**Searching crystals that contain mercury for a target band gap**

The target is a band gap of 1.406 eV, within 0.060 eV, and the candidates are 14 crystals that contain mercury. Calculations with SCAN in GPAW are run for one candidate after another. The crystal structures used here were relaxed beforehand with PBE.

The following table gives the mean atomic mass of every candidate, which is known in advance.

| candidate | structure | mean atomic mass (u) |
|---|---|---|
| CdHgTeSe | Pmm2 | 129.9 |
| Cd3HgSe2S2 | P3m1 | 95.0 |
| CdHgPCl | P3m1 | 94.9 |
| In2HgS4 | spinel | 79.8 |
| LaHg | CsCl type | 169.8 |
| HgPbSeS | R3m | 129.7 |
| Zn2BeHgS4 | P3m1 | 58.6 |
| Mg3HgSeS3 | P3m1 | 56.1 |
| CdHgSbCl | P3m1 | 117.6 |
| Mg2HgSe3 | P-3m1 | 81.0 |
| MgHg3Se2S2 | P3m1 | 106.0 |
| AgHgAsS3 | Cc | 79.9 |
| Hg2TeSe | P3m1 | 151.9 |
| MgZn2HgS4 | P3m1 | 60.5 |

Earlier results for crystals that contain mercury show that those with a higher mean atomic mass mostly have a smaller band gap. The next candidate is chosen with this in mind. The search begins with Mg3HgSeS3, which gives 1.548 eV. To bring the value down, the next candidate should have a higher mean atomic mass. The choice is MgZn2HgS4, at 60.5 u, which gives 1.307 eV. Because the value is too low, the search turns to Zn2BeHgS4, which has a lower mean atomic mass (58.6 u). The calculation gives 1.373 eV. This crystal is the one that was looked for, so the search ends here.